### ZnSe (zinc blende) and biaxial strain in the (001) plane: a step-by-step search for a wanted volume per atom

Our question is at what biaxial strain in the (001) plane the volume per atom of ZnSe (zinc blende) reaches 23.85 Å³, allowing a tolerance of 0.02 Å³. To answer it, we run calculations with PW91 in VASP 6.6.1. Only 0, +0.75, +1.5 and +2.25 % are available as settings for the runs, and any answer must be chosen from among them.

To get started, we calculate at 0 % and obtain 23.56 Å³.

Since the result so far is too low and since stretching a crystal usually gives it more volume, the sensible next step is +0.75 %. Running it gives 23.71 Å³.

A straight line through the last two runs reaches the target at about +1.45 %. The nearest setting available is +1.5 %, and it gives 23.85 Å³.

This is close enough to 23.85 Å³ to count as a match, so no further runs are needed. In total we made three runs.